Among 11 point defects in crystals that contain arsenic, we look for one with a substitution energy of 1.43 eV, to within 0.08 eV. Candidates are calculated one after another with LDA in CP2K. Table: distance to the site's neighbours for each candidate, taken from earlier calculations.

```
candidate,crystal structure,defect,mean distance to neighbours (Å)
As2Te3,C2/m,"Al-doped, cell of 30 atoms",2.6822
Ga3AlAs4,P-42m,"Ge-doped, −1.2% biaxial strain in the (001) plane, cell of 32 atoms",2.4806
Ga3InSb2As2,P3m1,"Al-doped, +1.6% biaxial strain in the (0001) plane, cell of 32 atoms",2.6107
AlIn3BiAs3,Amm2,"Si-doped, cell of 32 atoms",2.5072
GaAs,zinc blende,"In-doped, cell of 54 atoms",2.5639
In2SbAs,P-4m2,"Al-doped, cell of 32 atoms",2.5658
AlGa2SbAs2,P3m1,"Sn-doped, cell of 24 atoms",2.6867
In3SbAsP,Pm,"Si-doped, cell of 24 atoms",2.5346
Al4Sb2AsP,R3m,"Si-doped, cell of 32 atoms",2.4228
Al2B3As5,R3m,"C-doped, cell of 30 atoms",1.7852
CuAsS,Pnma,"Br-doped, cell of 24 atoms",2.5807
```

Earlier results hold a useful trend for point defects in crystals that contain arsenic. Their substitution energies mostly fall as their distances to the site's neighbours rise, so a larger distance to the site's neighbours points to a lower substitution energy, and this guides the choice.

The calculation for Si-doped In3SbAsP, the first candidate, gives 1.22 eV. The value falls short of the target. A crystal with a smaller distance to the site's neighbours is next, Ge-doped Ga3AlAs4 with 2.4806 Å, and it gives 1.44 eV. This crystal is the one sought, and the search ends.